# Rb2NiO2 (I4/mmm): adjusting share of Rb replaced by K to obtain a required volume per atom

This brief records a search for the share of Rb replaced by K that brings the volume per atom of Rb2NiO2 (I4/mmm) to 22.3 Å³, to within 0.2 Å³, using PBE as implemented in the unnamed code. Results can be obtained at 0, 25, 50, 75 and 100 %. Intermediate or additional settings are not available.

A first calculation is made at 0 %, with the result 23.7 Å³. An extreme setting was used for the first run, and the resulting value exceeded the target. The remaining settings all lie on one side of it. Of these, 25 % came next and gave 23.0 Å³.

The straight line through the previous two results meets the target at about 50 %. Taking the nearest available setting, 50 %, the value obtained is 22.3 Å³. The target is thereby reached within the tolerance, which ends the search after a total of three runs.